The strain along [0001] under uniaxial stress required for a prescribed band gap in B2SbP (R3m)

This search targets a band gap of 0.50 eV (within 0.01 eV) for B2SbP (R3m) by varying the strain along [0001] under uniaxial stress. All runs use r2SCAN+D4 in VASP 6.6.1. For this question I was limited to -3, -1.5, 0, +1.5 and +3 %.

At −1.5 %, the first calculation yields 0.56 eV. Since the result is too high and one run does not indicate the direction, I add a run at −3 %, which gives 0.58 eV. Drawing a straight line through the two most recent results, I place the target at about +3.0 %. The calculation at +3 %, the closest setting available, yields 0.33 eV. I take +1.5 % next, between −1.5 % and +3 %, whose results lie on either side of the target. It gives 0.43 eV. A linear estimate from the last two points gives about +0.4 %. I therefore run at 0 %, the nearest available setting, and get 0.50 eV. The result agrees with 0.50 eV within the tolerance, which concluded the search. In total I made five runs.